## Choosing the shear strain between [1-100] and [0001] at which PdTe (NiAs type) attains a required mean nearest-neighbour distance

This section looks for the shear strain between [1-100] and [0001] at which the mean nearest-neighbour distance of PdTe (NiAs type) comes to 2.833 Å (to within 0.001 Å). The calculations use optB88-vdW in CP2K. A run may be requested at 0, +0.75, +1.5 and +2.25 %, but not at any other setting.

At +1.5 %, the starting point, the result is 2.841 Å. That is too high, and one run does not show which way to go, so a second run is made at +2.25 %. It gives 2.834 Å. That is close enough to the target to count, and the search ends here.